Which of 10 crystals of three elements has a transverse speed of sound of 4.006 km/s, within 0.100 km/s? The transverse speed of sound is calculated with LDA in GPAW 26.7.0, one candidate at a time.

Earlier calculations give the mean nearest-neighbour distance for each candidate, as follows.

| candidate | mean nearest-neighbour distance (Å) |
|---|---|
| KSnBi (P6_3mc) | 3.132 |
| Ca3PCl3 (Pm-3m) | 2.770 |
| Ca3AsCl3 (Pm-3m) | 2.800 |
| BaTiO3 (cubic perovskite) | 2.137 |
| LiAlSn (half-Heusler) | 2.735 |
| MgHg2Te3 (I-4m2) | 2.767 |
| BaPdAs (P-6m2) | 2.782 |
| Ga2NiRu (P4/mmm) | 2.517 |
| CaZn3O4 (Pm-3m) | 2.175 |
| In4SbP3 (P-43m) | 2.567 |

The choice is guided by earlier results for crystals of three elements: a larger mean nearest-neighbour distance usually comes with a lower transverse speed of sound.

1. The search starts with MgHg2Te3, which gives 1.429 km/s.
2. The value falls short of the target, so the next candidate has a smaller mean nearest-neighbour distance. BaTiO3, at 2.137 Å, gives 4.454 km/s.
3. Following a linear estimate, the target should lie at a mean nearest-neighbour distance of about 2.230 Å. No remaining crystal is closer to this than CaZn3O4, at 2.175 Å. Its result is 3.746 km/s.

The three runs ended without a result for 4.006 km/s. No untried candidate has a mean nearest-neighbour distance between 2.137 Å and 2.175 Å, the range in which the results and the search rule place the wanted crystal. The closest was CaZn3O4, with 3.746 km/s.